Finding a target substitution energy among antimony-doped crystals

This search looks for a crystal with a substitution energy of 0.415 eV, within 0.030 eV, among 9 antimony-doped crystals. Each candidate in turn gets a SevenNet-l3i5 calculation in SevenNet.

Earlier calculations provide the following values of the change in volume per atom for the candidates.

| candidate | crystal structure | defect | change in volume (%) |
|---|---|---|---|
| GeTe | R3m | Sb-doped, cell of 32 atoms | 0.95 |
| ZrSi2Ge2SnN8 | Pm | Sb-doped, cell of 42 atoms | 1.32 |
| PbO2 | Pa-3 | Sb-doped, cell of 24 atoms | -2.35 |
| Si3Sn | P3m1 | Sb-doped, cell of 36 atoms | -0.06 |
| SiGe2Pb | P-4m2 | Sb-doped, cell of 32 atoms | 2.22 |
| SiGe2Sn | I-42d | Sb-doped, cell of 32 atoms | 1.52 |
| SiGe3O8 | R-3 | Sb-doped, cell of 24 atoms | 3.33 |
| SiGe3 | R3m | Sb-doped, cell of 28 atoms | 1.59 |
| Cd2GeSnO6 | R3 | Sb-doped, cell of 40 atoms | 2.42 |

The search draws on earlier results for antimony-doped crystals, which show that a larger change in volume per atom mostly comes with a higher substitution energy. We start with Sb-doped SiGe3, which gives 0.519 eV. To bring the result down toward the target, we choose a smaller change in volume per atom: Sb-doped SiGe2Sn with 1.52 %, giving 0.418 eV. This crystal is the one the search looks for, so the search ends here.